Calculations with PET-MAD-S 1.6 in UPET 0.3.1 are used to find the biaxial strain in the (11-20) plane at which the strain normal to the plane of Zr5Al2C3 (R-3m) comes to 0.85 %, allowing a deviation of 0.07 %. It should be understood that results can be obtained solely at -1.6, -0.8, +0.8 and +1.6 %.

At +1.6 %, the starting point, the result is -0.66 %.

The next run uses +0.8 % and gives -0.34 %. This setting was chosen because the value so far was too low, and a crystal that is stretched in a plane usually gets thinner across it.

A linear estimate from the last two results places the target near -2.17 %. The run is therefore made at -1.6 %, the closest setting available, and yields 0.82 %.

The result is thus close enough to the target, and the search is complete after three runs.

The table below records each run in the sequence in which it was performed.

```
strain (%)  normal strain (%)
1.6                     -0.66
0.8                     -0.34
-1.6                     0.82
```